## A target strain normal to the plane for Ca2RuO4 (Cmce) and the biaxial strain in the (001) plane that yields it

Which biaxial strain in the (001) plane gives Ca2RuO4 (Cmce) a strain normal to the plane of 2.627 %? A result within 0.200 % counts as a hit. Runs are made with PET-OMat-S in UPET. Only a fixed set of settings is available. These are -2, -1, +1 and +2 %.

We start at -1 %. The result is 1.270 %. So far the result is too low. Since a crystal that is stretched in a plane usually gets thinner across it, we move to -2 %. The result is 2.622 %. The result agrees with 2.627 % within the tolerance. The search ends after two runs.